To find the strain along [110] under uniaxial stress that gives TaP (I4_1md) a density of 11.368 g/cm³ within 0.010 g/cm³, I ran a series of PET-OMAD-S calculations with UPET. Only a fixed set of settings could be run, namely -0.8, 0, +0.8 and +1.6 %.

A first run at 0 % resulted in 11.390 g/cm³.

It is known that stretching a crystal usually lowers its density. Because the current value was too high, this pointed to +0.8 % as the next setting, and the run there gave 11.342 g/cm³.

This search found no suitable setting. For the neighbouring settings 0 % and +0.8 %, the results lie on either side of 11.368 g/cm³, each outside the tolerance. I take 0 %, at 11.390 g/cm³, as the closest, and linear interpolation suggests about +0.37 %.